Using r2SCAN in the unnamed plane-wave code, we went through 15 crystals of three elements one candidate at a time, looking for one with a volume per atom of 26.9 Å³, within 0.7 Å³.

We start from the mean atomic mass, known in advance for all candidates:

```
candidate           mean atomic mass (u)
In2BiP (P-4m2)                     117.4
Ga4SbAs3 (I-42m)                    78.2
InBBi2 (P-4m2)                     135.9
BeSiSb2 (R3m)                       70.2
Mn3SbN (Pm-3m)                      60.1
B4AsN3 (P-43m)                      20.0
ZrReH (P4/nmm)                      92.8
ZnCdSe2 (P-4m2)                     83.9
Na2GaCd (P6_3/mmc)                  57.0
In4SbAs3 (Pm)                      100.7
ScTl2Co3 (P6/mmm)                  105.1
ScAgTe2 (R-3m)                     102.0
SrCu2As2 (I4/mmm)                   72.9
CaPb3S4 (Pm-3m)                     98.7
LiTlSe2 (P-4m2)                     92.3
```

In earlier results for crystals of three elements, candidates with a higher mean atomic mass mostly also had a larger volume per atom, so we let the mean atomic mass steer the search.

First in line is Ga4SbAs3. Its volume per atom is 24.2 Å³.

The value lies below the target, so we move to LiTlSe2, whose higher mean atomic mass of 92.3 u should help. It gives 27.2 Å³.

This meets the target of 26.9 Å³ within the tolerance, so the search ends with this crystal.